We look among 12 crystals of space group Pm for a Debye temperature of 333 K within 7 K, calculating one candidate after another with MACE-MPA-0 in MACE 0.3.16. Each candidate's mean atomic mass is known beforehand and given below.

```
candidate,mean atomic mass (u)
Hf2TaNiSi4,89
AlIn2As3,80
LuYSc2O6,45
Co2NiPtB4,52
Ba2Sc4ZrHfO12,46
Ni3RuSi2Ge2,60
MgZnCd2O4,47
Zr3HfSi2C2,67
Zr2TiWSi4,66
Ni6Pd2Si7Ge,52
YSc4InN6,39
Nb3Pt4WSi4,113
```

Among crystals of space group Pm, a higher mean atomic mass has mostly gone with a lower Debye temperature in earlier results, and the choice follows this.

The first run, for LuYSc2O6, gives 463 K. The result is too high. Zr3HfSi2C2, with the higher mean atomic mass of 67 u, follows and gives 450 K. Too high. Next is Hf2TaNiSi4, whose mean atomic mass is higher (89 u). Result: 337 K. The result meets 333 K within the tolerance, and this crystal is the one looked for.